This search looks for a shear modulus of 35 GPa, within 2 GPa, among 10 crystals that contain molybdenum. Each candidate is calculated in turn with SevenNet-0 in SevenNet 0.13.0. The following table lists the volume per atom of every candidate from earlier calculations.

| candidate | structure | volume per atom (Å³) |
|---|---|---|
| TiMoSi2Ge2 | F222 | 14.959 |
| AlRu2Mo | P4/mmm | 14.278 |
| MoB3 | R-3m | 9.247 |
| NbMo | CsCl type | 17.022 |
| W2MoSi6 | C222 | 13.618 |
| Ti2Mo2CN | Imm2 | 12.678 |
| Co2Ru3Mo3 | R32 | 13.847 |
| CrWMo2N4 | P-3m1 | 9.881 |
| ZrHf3Mo2N6 | R3 | 11.269 |
| W2MoSi3Ge3 | Cm | 14.545 |

In earlier results for crystals that contain molybdenum, a larger volume per atom usually accompanies a lower shear modulus. Candidates are chosen with this in mind.

W2MoSi6 is calculated first. The result is 41 GPa. The result is too high. We therefore pick a crystal with a larger volume per atom: AlRu2Mo, at 14.278 Å³. It gives 38 GPa. A straight line through the last two results puts the target at a volume per atom of about 14.938 Å³. Among the remaining candidates, TiMoSi2Ge2 comes nearest, at 14.959 Å³. It gives 45 GPa. The result for TiMoSi2Ge2 moved away from the target, against the rule of thumb. The volume per atom is therefore not the only factor. The search continues. Since the value is above the target, we try NbMo, with a larger volume per atom of 17.022 Å³. This gives 35 GPa. This lies within the tolerance, so this crystal is the one looked for.